# Finding the pressure that gives Na2S (antifluorite) a desired lattice parameter a

We ask at which pressure the lattice parameter a of Na2S (antifluorite) reaches 6.4685 Å, within 0.0200 Å, and answer this with PBE calculations in ABINIT. Runs are available at 0, 2, 4 and 8 GPa and at no other settings.

A first run at 0 GPa returns 6.5929 Å. The value so far is too high. Since pressure usually shortens the lattice parameters, the next run moved to 4 GPa, which gave 6.3528 Å. From a straight line through the last pair of results, the target should be reached near 2.1 GPa. The nearest setting available to us is 2 GPa, and it yields 6.4581 Å. That result lies within the tolerance, and no further runs were needed. The search took three runs in total.